**Finding the biaxial strain in the (001) plane at which InAs (zinc blende) reaches a wanted density**

This search targets a density of 5.456 g/cm³ (within 0.009 g/cm³) for InAs (zinc blende), varying the biaxial strain in the (001) plane. All runs use PBE+D3 in CP2K. Runs can be performed at -2, -1, 0, +1 and +2 %, but not at any intermediate setting.

At 0 %, the first result is 5.409 g/cm³. Because stretching a crystal usually lowers its density, a value that is too low points toward -2 %. That run gives 5.510 g/cm³. By a linear estimate the target lies near -0.9 %. The nearest setting we can use is -1 %, which gives 5.457 g/cm³. This matches the target of 5.456 g/cm³ within the tolerance, so the search ends.